Looking for the biaxial strain in the (0001) plane that puts the minimum direct gap of Na3LiS4 (P-3m1) at 1.219 eV to within 0.010 eV, using vdW-DF-cx calculations in VASP. Before these calculations, all structures had been relaxed with LDA. The available settings are limited to -2.4, -1.2, 0, +1.2 and +2.4 %, and the answer must be sought among these.

Run 1 at 0 % gives 1.381 eV. Above target. A second run at +2.4 % should show the direction. It gives 1.505 eV. A straight line through the last two runs hits the target at about -3.1 %. The nearest available setting is -2.4 %, which gives 1.225 eV. This falls within the tolerance of the target, and the search ends after three runs.